Which of 15 crystals of space group P2_1/c that contain sulfur has a mean nearest-neighbour distance of 2.6389 Å within 0.0500 Å? Candidates calculated in turn with r2SCAN using VASP.

Mean atomic mass is available for every candidate:

| candidate | mean atomic mass (u) |
|---|---|
| LuScAl2S6 | 47 |
| BaPbS2 | 102 |
| SiS2O6 | 21 |
| NaHSO4 | 17 |
| GeS2O6 | 26 |
| ZrS2 | 52 |
| ZnNiS4 | 42 |
| Pt5S4 | 123 |
| BaSnS2 | 80 |
| ZnCuS4 | 43 |
| RbBS3 | 38 |
| TlBS3 | 62 |
| TaRuS4 | 68 |
| LaCuTeS | 91 |
| TaSN | 76 |

Earlier results for crystals of space group P2_1/c that contain sulfur show that a higher mean atomic mass mostly goes with a larger mean nearest-neighbour distance. This guides the choice of candidates here.

The first candidate, NaHSO4, gives 1.4490 Å. Below target, so higher mean atomic mass next: BaPbS2, mean atomic mass 102 u, gives 2.8542 Å. From the last two results, linearly, target at mean atomic mass ≈ 89 u. LaCuTeS comes closest with 91 u and gives 2.5302 Å. After three runs, the search ends here. Judging by the results to date and the rule used to choose candidates, the mean atomic mass of the wanted crystal should lie between 91 u and 102 u, but no remaining candidate has a mean atomic mass in that interval. The nearest was LaCuTeS, with 2.5302 Å.